Aim of this experiment: find the pressure that brings the density of ZrTa2Nb3N6 (C2/m) to 10.9 g/cm³ (tolerance 0.1 g/cm³). Method: PBEsol, as implemented in CP2K 2026.2. For this question, only the settings 0, 4, 8 and 12 GPa are open to us in the runs.

Run 1 is made at 0 GPa. Result: 10.5 g/cm³. Known from physics: pressure raises the density. With the current value too low, the search moves to 8 GPa and obtains 10.7 g/cm³. The direction was right, but the step was too short. The next run is at 12 GPa, further on. It gives 10.9 g/cm³. This lies within the tolerance around the target of 10.9 g/cm³, so the search ends after three runs.